Which biaxial strain in the (0001) plane gives In2AsP (P3m1) the wanted volume per atom

Aim: find the biaxial strain in the (0001) plane at which In2AsP (P3m1) has a volume per atom of 27.939 Å³, within 0.060 Å³. Calculations with r2SCAN in VASP. Runs can be set up at -1, 0, +1 and +2 %. Intermediate settings are not possible.

The first calculation, at 0 %, yields 27.086 Å³.

With the value too low, +1 % is taken next, since stretching a crystal usually gives it more volume. Obtained: 27.489 Å³.

The last two runs, joined by a straight line, put the target near +2.1 %. At +2 %, the nearest setting, the result is 27.897 Å³.

That meets the target 27.939 Å³ within tolerance. Search stopped after three runs.